In this exercise, the volume per atom of 9 crystals that contain titanium is calculated one candidate at a time, using r2SCAN in VASP, until one comes within 0.500 Å³ of 11.823 Å³.

The table below lists the mean atomic mass of each candidate, which is already known.

```
candidate,structure,mean atomic mass (u)
SrCaZrTiO6,F-43m,36
TiBr2,fluorite,69
CaTi2PbO6,Pmm2,44
ZrTiSe4,P-4m2,76
HfTi2Pb3S9,Cmmm,79
ZrHfTiAlN,Pmma,72
LiTi2BiO6,R3,41
TiTaCo5Ru,Pmm2,78
TiNbV2O8,Pm,31
```

Among crystals that contain titanium, a higher mean atomic mass has mostly gone with a larger volume per atom in earlier results. This helps us decide which candidate to try.

The search begins with HfTi2Pb3S9, for which the result is 23.094 Å³. The value lies above the target, and the next choice is therefore LiTi2BiO6, with a lower mean atomic mass of 41 u. Its result is 11.438 Å³. This crystal meets the requirement, so no further candidates need to be checked.